The aim is to find the share of Ni replaced by Zn at which the mean nearest-neighbour distance of TiNi4SiO8 (F-43m) reaches 1.831 Å, within 0.001 Å. This is determined from PBEsol calculations in Quantum ESPRESSO. Results can be obtained for 0, 25, 50, 75 and 100 %, and for no setting in between or beyond.

The first run, at 25 %, gives 1.827 Å. The value is too low. A single run gives no direction, so a second run follows at 50 %, giving 1.829 Å. The last two runs define a straight line that meets the target at about 75 %. Running at the nearest available setting, 75 %, gives 1.831 Å. With this result the target of 1.831 Å is met within the tolerance, after three runs in total.